The aim is to find the biaxial strain in the (010) plane at which Ta2W3 (Fmmm) has a volume per atom of 17.037 Å³, to within 0.020 Å³. Calculations were carried out with SevenNet-0 in SevenNet. Calculations are available only at -1.2, 0, +1.2 and +2.4 %.

A first calculation at +2.4 % gives a value of 17.177 Å³. So far the value is too high. It is known that stretching a crystal usually gives it more volume. The search therefore continues with +1.2 %, and the result is 17.042 Å³. As this lies within the tolerance around the target value, 17.037 Å³, the search stops here after two runs.